Question for this entry: at which share of Sb replaced by Bi does the density of Cs5Sr2Sb3 (I4/mmm) come to 4.391 g/cm³ (within 0.030 g/cm³)? I answer it with PBE runs in ABINIT 10.8.3. For this, I am restricted to runs at 0, 33.3, 66.7 and 100 %.

The first run, at 100 %, gives 4.573 g/cm³.
My starting point was already at the end of the range, and the result there was too high. That leaves only one direction to go, so the next run was 33.3 %, which gave 4.184 g/cm³.
Drawing a straight line through the last two points puts the target near 69 %. At 66.7 %, the nearest available, the result is 4.378 g/cm³.
Good enough: the result is within tolerance, and I made three runs in total.